Using PET-OMAD-S in UPET 0.3.1, I look for the biaxial strain in the (100) plane at which the mean nearest-neighbour distance of Zr2TaNbSi4 (P2/m) equals 2.5865 Å, within 0.0007 Å. Runs are available at -2, -1, 0, +1 and +2 % and at no other setting.

I begin with 0 %, which yields 2.5817 Å. The current result is too low. I use the fact that stretching a crystal usually moves its atoms apart to choose the side, and run +1 %. The result is 2.5851 Å.

The last step went the right way but not far enough, so I go further, to +2 %. This gives 2.5888 Å. No setting reaches the target within the tolerance. The neighbouring settings +1 % and +2 % give results on either side of 2.5865 Å, but neither is close enough. The closest is +1 %, with 2.5851 Å. A straight line between the two results reaches 2.5865 Å at about +1.4 %.